The question here is at which thickness of a film with (10-11) faces the surface energy of AlB2 (P6/mmm) reaches 1.765 J/m², within 0.010 J/m². We answer it with PBEsol calculations in GPAW. Only the following settings are available for runs: 6.1, 10.2, 14.2 and 18.3 Å.

Running at 14.2 Å first, we obtain 1.734 J/m². That is too low, and one run does not tell us which way to go, so we try 6.1 Å next. It gives 1.924 J/m². The results at 6.1 Å and 14.2 Å lie on either side of the target. A run at 10.2 Å, between them, gives 1.766 J/m². This is within the tolerance of the target, so the search stops here.